At which pressure does the band gap of H12C20S (P-1) reach 0.69 eV, within 0.01 eV? I answered this with LDA calculations in GPAW 26.7.0. I used structures that had already been relaxed with rVV10. The only settings available for runs are 0, 1, 2 and 3 GPa.

I began with 0 GPa and got 0.80 eV. Since the starting setting was already an extreme one and the result was too high, I could only move in one direction. The next run, with 1 GPa, gives 0.68 eV. That is within the tolerance, so the search ends here. If I interpolate between runs, the setting for exactly 0.69 eV is about 0.92 GPa.